## Search over pressure for a target volume per atom of Ag2Au3Pt4Sn3 (P-3m1)

For Ag2Au3Pt4Sn3 (P-3m1), the question is which pressure gives a volume per atom of 16.562 Å³ within 0.060 Å³. Each run is a PET-OMAD-S calculation in UPET. Calculations are available only at 0, 3, 6 and 9 GPa.

The first run, at 0 GPa, gives 17.347 Å³. The current result is too high, and pressure lowers the volume per atom. The search therefore moves to 3 GPa. This gives 16.982 Å³. Drawing a straight line through the last two runs puts the target near 6.5 GPa. The closest available setting is 6 GPa, which gives 16.666 Å³. The change was in the right direction but too small. A run further on, at 9 GPa, gives 16.390 Å³. No available setting meets the target. The neighbouring settings 6 GPa and 9 GPa bracket 16.562 Å³, yet both results fall outside the tolerance. Setting 6 GPa comes closest with 16.666 Å³, and linear interpolation places the target near 7.1 GPa.